# Exercise: finding a target mean nearest-neighbour distance among crystals that contain sodium

The task is to find, among 9 crystals that contain sodium, one with a mean nearest-neighbour distance of 2.491 Å within 0.040 Å. Candidates are calculated one after another using r2SCAN+SOC in the unnamed plane-wave code.

For every candidate, the mean atomic mass is already known and is given in the following table.

| candidate | structure | mean atomic mass (u) |
|---|---|---|
| NaTaO3 | cubic perovskite | 50.39 |
| NaSrP | P-62m | 47.19 |
| Na2CdGe | F-43m | 57.75 |
| Na3P | ReO3 type | 24.99 |
| Ba2Na3SrP3 | Amm2 | 58.24 |
| Na3VTe4 | P-43m | 78.79 |
| NaBi | P4/mmm | 115.98 |
| Na3VO4 | I-42m | 22.99 |
| Cs2NaYBr6 | Fm-3m | 85.71 |

Previous work on crystals that contain sodium shows that a higher mean atomic mass mostly comes with a larger mean nearest-neighbour distance, which gives us a sensible order in which to try the candidates.

We start with NaBi. Its mean nearest-neighbour distance is calculated to be 3.421 Å.

This is too high, so the next candidate should have a lower mean atomic mass: Ba2Na3SrP3, with 58.24 u. It gives 3.069 Å.

Since the value is too high, we try Na3P, whose mean atomic mass is lower at 24.99 u. The result is 2.743 Å.

To bring the value down, we pick a crystal with a lower mean atomic mass: Na3VO4, at 22.99 u. This gives 1.933 Å.

Over four runs, no crystal matched. Taking the results and the search rule together, the mean atomic mass of the crystal sought ought to lie between 22.99 u and 24.99 u. No candidate left untried has a value in that range, so the search ends here. The best result was 2.743 Å, for Na3P.